Screening gallium-doped crystals for a target maximum gap near the Fermi level

Which of 15 gallium-doped crystals has a maximum gap near the Fermi level of 0.5 eV, within 0.1 eV? To find out, we calculate the maximum gap near the Fermi level of one candidate after another with PBE in CP2K.

The following table lists the distance to the site's neighbours of each candidate, taken from earlier calculations.

| candidate | crystal structure | defect | mean distance to neighbours (Å) |
|---|---|---|---|
| SiSnC2 | I-42d | Ga-doped, cell of 32 atoms | 2.1138 |
| GeAsSe | – | Ga-doped, sheet, cell of 24 atoms | 2.4899 |
| Si3Ge3N8 | Pm | Ga-doped, cell of 28 atoms | 1.8964 |
| Li2AlInS4 | I-4 | Ga-doped, cell of 32 atoms | 2.3204 |
| Pb3Se2S | Immm | Ga-doped, cell of 30 atoms | 3.0706 |
| GeO2 | P4_2/mnm | Ga-doped, cell of 24 atoms | 1.9819 |
| SiGeO4 | Cmmm | Ga-doped, +1% biaxial strain in the (001) plane, cell of 24 atoms | 1.9559 |
| SnPbTeS | R3m | Ga-doped, cell of 28 atoms | 2.8730 |
| Si2Ge | Cm | Ga-doped, cell of 24 atoms | 2.4221 |
| SiGe | R3m | Ga-doped, cell of 32 atoms | 2.4191 |
| ZrSiC2 | P6_3mc | Ga-doped, cell of 32 atoms | 2.1125 |
| CdZnS2 | P-4m2 | Ga-doped, cell of 32 atoms | 2.3913 |
| ScAlN2 | P4/mmm | Ga-doped, +2% biaxial strain in the (001) plane, cell of 32 atoms | 2.1503 |
| Cd2TeSe | P-4m2 | Ga-doped, cell of 32 atoms | 2.6975 |
| HfGeSn2O8 | Cmm2 | Ga-doped, cell of 24 atoms | 2.0414 |

Among gallium-doped crystals, a larger distance to the site's neighbours has mostly gone together with a smaller maximum gap near the Fermi level in earlier results. The search uses this as a guide.

1. The search begins with Ga-doped HfGeSn2O8. Its calculated maximum gap near the Fermi level is 1.6 eV.
2. That is above the target, so we choose Ga-doped Si2Ge, whose distance to the site's neighbours of 2.4221 Å is larger. It gives 0.4 eV.

This crystal therefore meets the requirement, which completes the search.